Using r2SCAN in the unnamed plane-wave code, calculate the minimum direct gap of 9 crystals of space group Pm one by one until one comes to 1.297 eV within 0.090 eV. The candidates and their volumes per atom, known from earlier runs:

| candidate | volume per atom (Å³) |
|---|---|
| HfSi4GeN8 | 11.7 |
| HfWO5 | 13.6 |
| Si4GeSnN8 | 11.6 |
| TaNbAs2O10 | 12.5 |
| Ba2SrTi3O9 | 12.7 |
| Ta2NbPO10 | 13.0 |
| Si7Ge | 20.4 |
| ZrSi4GeN8 | 11.8 |
| TiSi4GeN8 | 11.3 |

Earlier results for crystals of space group Pm show that those with a larger volume per atom mostly have a smaller minimum direct gap. Used this to choose the next candidate.

1. Run 1: Si7Ge, with a minimum direct gap of 0.597 eV.
2. Going to a smaller volume per atom because the value is too low: HfWO5, volume per atom 13.6 Å³, result 1.324 eV.

This is the crystal sought (target 1.297 eV). Search stopped after two runs.